The question is at what biaxial strain in the (10-10) plane the mean nearest-neighbour distance of AlGaO3 (R32) reaches 1.914 Å, to within 0.002 Å. It is answered by calculations with PBE in the unnamed code. Runs can only be done at -3.6, -2.4, -1.2 and 0 %. Nothing in between is available.

At -2.4 % the calculation returns 1.882 Å.

0 % was chosen next because stretching a crystal usually moves its atoms apart and the last value was too low. It comes out at 1.913 Å.

This meets the target of 1.914 Å to within the tolerance, and the search ends.